At which strain along [100] under uniaxial stress does the uniaxial stress of AlGa2InAs4 (Pm) reach 1.278 GPa, within 0.100 GPa? Calculations with PET-OMat-S in UPET 0.3.1 answer this. Sampling is restricted to -1.5, -0.75, +0.75 and +1.5 %, with nothing in between.

The search begins at -1.5 %, with a result of -1.317 GPa. The value so far is too low. Since more stretching needs more tensile stress, the next run moves to -0.75 %, which gives -0.665 GPa. Following a straight line through the last two runs leads to about +1.49 %. At +1.5 %, nearest to that, the result is 1.286 GPa. The target of 1.278 GPa is met within the tolerance, and the search is complete after three runs.